# Picking one of the point defects in crystals that contain sulfur by its change in volume per atom

Which of 9 point defects in crystals that contain sulfur has a change in volume per atom of −0.54 %, give or take 0.10 %? To answer this, we calculate the change in volume per atom of one candidate after another, using PBE+D3(BJ) in VASP. Earlier calculations already give the distance to the site's neighbours for each candidate, as listed in the following table.

| candidate | crystal structure | defect | mean distance to neighbours (Å) |
|---|---|---|---|
| MoS2 | P6_3/mmc | P-doped, +1.5% biaxial strain in the (0001) plane, cell of 24 atoms | 2.42 |
| TaMoTe2S2 | P3m1 | 25% Bi | 2.98 |
| NbMoSe2S2 | P-6m2 | 25% Cl | 2.54 |
| NbWTeS3 | P3m1 | 16.7% As | 2.58 |
| ZrHf2Se3S3 | P3m1 | Y-doped, cell of 36 atoms | 2.72 |
| W3SeS5 | Cm | Mo-doped, cell of 27 atoms | 2.43 |
| Al2SeS | P-6m2 | As-doped, cell of 32 atoms | 2.41 |
| SbSBr | Pnma | 25% Pb | 2.95 |
| WS2 | P6_3/mmc | Te-doped, cell of 24 atoms | 2.70 |

The choice of candidates is guided by earlier results for point defects in crystals that contain sulfur, in which a larger distance to the site's neighbours mostly comes with a larger change in volume per atom.

As a first candidate we take P-doped MoS2, which gives −1.75 %. That falls short of the target, so we move to NbMoSe2S2 with 25% Cl, which has a larger distance to the site's neighbours of 2.54 Å. The calculation gives −1.15 %. From the last two results, a linear estimate gives a distance to the site's neighbours of roughly 2.66 Å. Among the candidates left, Te-doped WS2 is nearest with 2.70 Å. The result is 2.97 %. A straight line through the last two results puts the target at a distance to the site's neighbours of about 2.56 Å. Nearest remaining: NbWTeS3 with 16.7% As (2.58 Å), which gives 0.83 %. We were looking for a crystal that meets the target of −0.54 %, and four runs have not produced one. Following the rule that guided the search and taking the results so far into account, such a crystal would need a distance to the site's neighbours somewhere between 2.54 Å and 2.58 Å. None of the candidates still untried lies in that range, so the search closes here, with the −1.15 % of NbMoSe2S2 with 25% Cl as the closest result.